Share of Se replaced by Te as a handle on the lattice parameter c of ZnBe3Se3S (R3m)

What we want is the share of Se replaced by Te at which ZnBe3Se3S (R3m) has a lattice parameter c of 9.09 Å, give or take 0.03 Å. To find it, we run PBE calculations in the unnamed code. The runs available to us cover 0, 33.3, 66.7 and 100 %, and nothing in between.

The first run, at 66.7 %, gives 9.53 Å. Too high, then. With a single point there's no telling which direction helps, so we try 100 % and get 9.74 Å. The last step moved away from the target, so now we try 0 %, on the opposite side. It gives 9.10 Å. That is within the tolerance, so we stop.